We want the strain along [0001] under uniaxial stress that brings the density of Ti3Co3Si2Ge (P-6) to 6.484 g/cm³, to within 0.005 g/cm³. Calculations with PBEsol in VASP are used to find it. In this workflow the setting can take the values -1.5, 0, +1.5 and +3 % and nothing in between.

We start at +1.5 % and obtain 6.450 g/cm³. So far the result is too low, and stretching a crystal usually lowers its density. The search therefore moves to -1.5 %, on the side that corrects this, and obtains 6.510 g/cm³.

The linear estimate from the last two runs is about -0.2 %, so the next run is at 0 %, the nearest available setting. It gives 6.482 g/cm³. Since this is close enough to 6.484 g/cm³, within the tolerance, no further runs are needed. The search took three runs in total.